The question was at which thickness of a film with (0001) faces the density of states near the Fermi level of Ti (hcp) would reach 1.45 states/eV per atom, within 0.02 states/eV per atom, and we answered it with PBEsol calculations in GPAW. Only the settings 7, 11.6, 16.2 and 20.9 Å are admissible for the calculations.

Our first try was at 20.9 Å, which came out at 1.32 states/eV per atom. That first run, at the outermost setting, gave a value that was too low. Nothing lay past it, so we went the other way to 11.6 Å, and the result was 1.44 states/eV per atom. That landed within the tolerance, which ended the search.